We search for the pressure that sets the density of InAgPCl (P-6m2) to 5.10 g/cm³ within 0.03 g/cm³. Each run uses PBE in ABINIT 10.8.3. Calculations are available only at 0, 2, 4 and 6 GPa.

We begin with 0 GPa, which gives 4.53 g/cm³.

The result to date is too low. The next step follows from the fact that pressure raises the density. Setting 4 GPa gives 4.93 g/cm³.

The last two runs define a straight line. This line meets the target at about 5.7 GPa. We use 6 GPa, the nearest available setting, and obtain 5.09 g/cm³.

It matches 5.10 g/cm³ within the tolerance. The search ends after three runs.